Task: among 9 crystals of space group R-3m that contain oxygen, find one with a band gap of 4.176 eV, within 0.200 eV. The band gap is calculated one candidate at a time with LAK in VASP. Before these calculations, all structures had been relaxed with PBE. Each candidate comes with a known mean atomic mass, as follows:

| candidate | mean atomic mass (u) |
|---|---|
| SiGeO4 | 27.5 |
| KScO2 | 29.0 |
| HgPtO2 | 106.9 |
| Co2Ni3O5 | 37.4 |
| CoAgO2 | 49.7 |
| CuAuO2 | 73.1 |
| NiO | 37.3 |
| ZrHfO4 | 55.6 |
| YCuO2 | 46.1 |

In earlier results on crystals of space group R-3m that contain oxygen, mean atomic masses and band gaps mostly move in opposite directions: a higher mean atomic mass, a smaller band gap. That guides the choice.

A first run on CoAgO2 returns a band gap of 0.774 eV. Below target, so SiGeO4 is chosen for its lower mean atomic mass of 27.5 u. It yields 4.741 eV. Joining the last two results by a straight line points to a mean atomic mass of roughly 30.7 u. KScO2 lies nearest with 29.0 u and yields 4.277 eV. KScO2 meets the target with 4.277 eV, after three runs.